Finding the shear strain between [010] and [100] at which Ag7Au2Sn3 (Amm2) attains a chosen mean nearest-neighbour distance

Using r2SCAN in VASP 6.6.1, I searched for the shear strain between [010] and [100] at which the calculated mean nearest-neighbour distance of Ag7Au2Sn3 (Amm2) equals 2.9079 Å to within 0.0010 Å. Calculations can be carried out only at the following settings: 0, +1.2, +2.4 and +3.6 %.

I began at 0 % and obtained 2.9127 Å. Starting from an extreme setting gave a value that was too high. With every remaining setting on one side, +2.4 % was tried next, and the result was 2.9053 Å.

The last two runs, joined by a straight line, point to about +1.6 %. At +1.2 %, the closest available setting, I obtained 2.9104 Å. Neither +1.2 % nor +2.4 % brought the result within the tolerance, although these adjacent settings bracket the target of 2.9079 Å. The best of the two is +1.2 %, at 2.9104 Å. By linear interpolation, the target would be met at approximately +1.8 %.